The question addressed is at which share of As replaced by Se the lattice parameter a of Ga3AlAs4 (Cm) comes to 15.112 Å, within 0.010 Å. It is answered with PET-OMat-S calculations in UPET. The available settings are limited to 0, 6.25, 12.5 and 25 %.

A value of 15.185 Å results from the initial run at 12.5 %. The value lies above the target. To establish the direction, a further run is made at 25 %, which gives 15.294 Å. From a straight line through the two most recent results, the target is expected near 4.1 %. At 6.25 %, the closest available setting, 15.113 Å is obtained. The result is close enough to 15.112 Å, so the search is ended. In total, three runs were made.

A complete list of the runs, in the order in which they were carried out, is given below.

```
share replaced (%)   a (Å)
12.5                15.185
25                  15.294
6.25                15.113
```